## Selecting a crystal with a prescribed density from crystals that contain silicon

Among 14 crystals that contain silicon, the aim is to find one whose density equals 7.8 g/cm³ to within 0.2 g/cm³. Candidates are calculated one after another with PET-MAD-S 1.6 in UPET. The mean atomic mass of each candidate is already known and is listed below.

| candidate | mean atomic mass (u) |
|---|---|
| Si5GeN8 (Cc) | 23.22 |
| BaSiF6 (R-3m) | 34.93 |
| TiVSi2Ge2 (F222) | 50.04 |
| Mg4SiGeO8 (P3m1) | 23.28 |
| SiSn3O8 (P2/m) | 42.68 |
| Y3Si2F (P-4m2) | 56.98 |
| ZrRuSi (Ima2) | 73.46 |
| NbW2SiGe5 (Cm) | 94.65 |
| Si3Ge5 (Pm) | 55.93 |
| CoPd3Si3Ge (Pm) | 66.88 |
| TiV2Si6 (C222) | 35.36 |
| Si9Ge2PbC12 (P3m1) | 31.22 |
| TiTaSiGe (Pmn2_1) | 82.38 |
| Si3Ge5 (Pmm2) | 55.93 |

Earlier results for crystals that contain silicon show that those with a higher mean atomic mass mostly have a higher density. This guides the choice of candidates.

For Si5GeN8, the first candidate, the calculation gives 3.6 g/cm³.

Too low a value calls for a higher mean atomic mass, so CoPd3Si3Ge (66.88 u) follows. It gives 7.8 g/cm³.

The crystal therefore meets the requirement, and no further candidate is examined.